## Tuning the uniaxial stress of K2MnF4 (I4/mmm) by strain along [110] under uniaxial stress

Calculations with SevenNet-l3i5+D3(BJ) in SevenNet were used to determine the strain along [110] under uniaxial stress for which K2MnF4 (I4/mmm) reaches a uniaxial stress of 0.63 GPa, within 0.07 GPa. The available runs are restricted to -1.5, -0.75, +0.75 and +1.5 %, and intermediate settings were not computed.

The search began at -0.75 %, where the value is -0.34 GPa.

So far the result is too low. Because more stretching needs more tensile stress, the search continued with +0.75 % and obtained 0.33 GPa.

The last two runs, joined by a straight line, suggest roughly +1.42 %, and the nearest setting we could use, +1.5 %, yields 0.66 GPa.

The result falls within the tolerance, so no further runs are needed. In total the search took three runs.